At which pressure does the mean nearest-neighbour distance of HfTiPb2S6 (Pmm2) reach 2.4351 Å, within 0.0010 Å? Calculations with PBE in VASP 6.6.1 answer this. Runs are possible at 0, 2, 4 and 6 GPa, and not at any setting in between.

Starting at 0 GPa, the calculation gives 2.4514 Å.

It is known that pressure usually brings the atoms closer together. As the value obtained so far is too high, the search moves to 2 GPa, and the result there is 2.4438 Å.

A linear estimate from the last two results places the target near 4.3 GPa, so the next run is at 4 GPa, the closest setting. It gives 2.4349 Å.

This is within the tolerance of the target, so the search ends after three runs.

The table below lists every run described above, in the order in which it was made.

```
pressure (GPa)  mean nearest-neighbour distance (Å)
0                                            2.4514
2                                            2.4438
4                                            2.4349
```